This search looks for the biaxial strain in the (0001) plane at which the volume per atom of GaAlN2 (P3m1) hits 11.53 Å³ to within 0.03 Å³, using PET-OMat-S as implemented in UPET. Runs are possible only at -2, -1, 0, +1 and +2 %.

Our first setting is 0 %. It gives 11.19 Å³. The value so far is too low. Since stretching a crystal usually gives it more volume, the next setting to try is +1 %, which gives 11.36 Å³. Drawing a straight line through the last two points puts the target near +2.0 %. So we go to +2 %, which gives 11.53 Å³. That is close enough to 11.53 Å³ to count, so the search ends after three runs.